The aim here is to find the share of B replaced by Ga that gives BAs (wurtzite) a lattice parameter c of 6.44 Å, within 0.05 Å. All runs use PBEsol, in GPAW. Values can be obtained at 0, 33.3, 66.7, 83.3 and 100 %, but not in between.

The search starts at 66.7 %. This gives 6.21 Å.

This is too low. One run does not show which way to go. So a second run is made at 0 %. It gives 5.56 Å.

A straight line through the last two runs reaches the target at about 90 %. The nearest setting available is 83.3 %. It gives 6.43 Å.

The result is close enough to the target. The search took three runs.